At which share of Ga replaced by Sc does the transverse speed of sound of ZnGa2O4 (spinel) reach 4.2 km/s, within 0.1 km/s? Calculations with r2SCAN+D3(BJ) in the unnamed code are used to answer this. Calculations are available at 25, 50, 75 and 100 % and at no other settings.

The search opens with a run at 25 %, which gives 3.8 km/s. The first run was placed at one end of the range of settings, and its result came out too low. Only settings on one side are left to try, so the search moves to 50 %, which gives 3.9 km/s. Since the value moved towards the target without getting there, 100 %, further in the same direction, is tried next and gives 4.3 km/s. Here the result agrees with the target of 4.2 km/s to within the tolerance, and the search closes after three runs.